# Reaching a target minimum direct gap in YScAlN3 (Imm2) through the pressure

The question is at which pressure the minimum direct gap of YScAlN3 (Imm2) reaches 0.983 eV, within 0.010 eV. I answered it with PBE calculations in CP2K 2026.2. Only 0, 4, 8 and 12 GPa are available as settings for the runs.

The first run is at 0 GPa and gives 1.149 eV. The opening run was at the limit of the settings and gave too high a value. All other settings are therefore on the same side, and 8 GPa came next. It returned 1.019 eV.

Drawing a straight line through the last two results gives roughly 10.2 GPa. The next run is at 12 GPa, the nearest available setting, and gives 0.955 eV. The search ends without a match. The results for 8 GPa and 12 GPa, which are adjacent settings, bracket 0.983 eV, yet both miss the tolerance. Best is 12 GPa with 0.955 eV, and interpolating linearly gives about 10.2 GPa.

The runs from the description above, listed in the order they were done:

```
pressure (GPa),minimum direct gap (eV)
0,1.149
8,1.019
12,0.955
```